Finding a crystal with a chosen minimum direct gap among crystals that contain molybdenum

The task is to find a crystal with a minimum direct gap of 1.210 eV among 10 crystals that contain molybdenum. A result within 0.040 eV counts. We run LDA in Quantum ESPRESSO, one candidate at a time. All structures had already been relaxed with rev-vdW-DF2. The calculations here used those structures. We already know the mean atomic mass for every candidate. Here it is:

```
candidate  structure  mean atomic mass (u)
MoSeS         P6_3mc                 68.99
W3MoSe8        P-6m2                106.60
WMo3O8         P-6m2                 49.97
WMoTe3S         P3m1                115.77
WMoO6             Pm                 46.97
MoTeSe         P-3m1                100.84
WMo3Te8        P-6m2                124.37
Mo4Te7Se          Pm                113.00
MoSeS          P-6m2                 68.99
Mo2Te3S         P3m1                101.13
```

Among crystals that contain molybdenum, a higher mean atomic mass mostly goes with a smaller minimum direct gap. This guides our choice.

The first candidate is WMo3Te8. Its minimum direct gap comes out at 0.946 eV.

Since the value is too low, a crystal with a lower mean atomic mass is chosen next. This is Mo4Te7Se, with 113.00 u, and it gives 0.748 eV.

Against expectation, Mo4Te7Se moved us away from the target. The mean atomic mass does not settle everything. We continue the search. With the result below the target, the search moved to MoTeSe, whose mean atomic mass is lower at 100.84 u, and obtained 1.225 eV.

This crystal is the one we were looking for.